### Finding the pressure at which Sn (hcp) reaches a chosen volume per atom

Using GPAW 26.7.0 with WC, several runs were made to find the pressure at which Sn (hcp) has a volume per atom of 24.989 Å³, allowing a difference of 0.090 Å³. No settings other than 0, 1.5, 3 and 4.5 GPa can be used in the calculations.

At 0 GPa, the first calculation gives 26.276 Å³. Because pressure lowers the volume per atom, and the value at this point is too high, it makes sense to move to 1.5 GPa. This run gave 25.590 Å³. Following a straight line through the last two points, the target should be reached at about 2.8 GPa. At 3 GPa, the closest setting available, the result is 25.031 Å³. With this value inside the tolerance, the search is finished.